## Searching selenium-doped crystals that contain arsenic for a given maximum gap near the Fermi level

To find which of 11 selenium-doped crystals that contain arsenic reaches a maximum gap near the Fermi level of 0.60 eV (within 0.04 eV), I calculated candidates one after the other using r2SCAN in the unnamed plane-wave code. Here is the distance to the site's neighbours for each candidate, taken from earlier calculations:

| candidate | crystal structure | defect | mean distance to neighbours (Å) |
|---|---|---|---|
| Al4SbAs2P | P-42m | Se-doped, cell of 64 atoms | 2.582 |
| AlInAsP | Pmm2 | Se-doped, cell of 32 atoms | 2.649 |
| MgGeAs2 | I-42d | Se-doped, cell of 32 atoms | 2.632 |
| In2AsP | R3m | Se-doped, cell of 28 atoms | 2.737 |
| AlIn2As3 | P3m1 | Se-doped, cell of 48 atoms | 2.737 |
| Ca2Be4As3P | Cm | Se-doped, cell of 50 atoms | 2.429 |
| Ga7InAs8 | Cm | Se-doped, cell of 32 atoms | 2.600 |
| CdAs2 | I4_122 | Se-doped, cell of 24 atoms | 2.689 |
| Ga5As4P | Cm | Se-doped, cell of 50 atoms | 2.558 |
| Al5GaAs6 | Pmm2 | Se-doped, cell of 48 atoms | 2.562 |
| InAs | zinc blende | Se-doped, cell of 32 atoms | 2.693 |

To choose, I relied on what earlier results show for selenium-doped crystals that contain arsenic: where the distance to the site's neighbours is larger, the maximum gap near the Fermi level is mostly smaller. Se-doped Ca2Be4As3P came first and gave 0.98 eV. That is too high, so the next candidate needed a larger distance to the site's neighbours: Se-doped Ga5As4P, with 2.558 Å. It gave 1.10 eV. With Se-doped Ga5As4P, the value went the wrong way despite the rule of thumb. The distance to the site's neighbours evidently isn't the whole story. To bring the value down, I chose Se-doped AlInAsP, with a larger distance to the site's neighbours of 2.649 Å, and it gave 1.40 eV. Against the rule of thumb, Se-doped AlInAsP took the result further from the target, which shows that the distance to the site's neighbours isn't all that matters. With the result too high, Se-doped In2AsP came next because of its larger distance to the site's neighbours (2.737 Å). It gave 0.46 eV. The value was below the target. Going to a smaller distance to the site's neighbours meant Se-doped InAs, at 2.693 Å, which gave 0.56 eV. This one fits, and the search ended after five runs.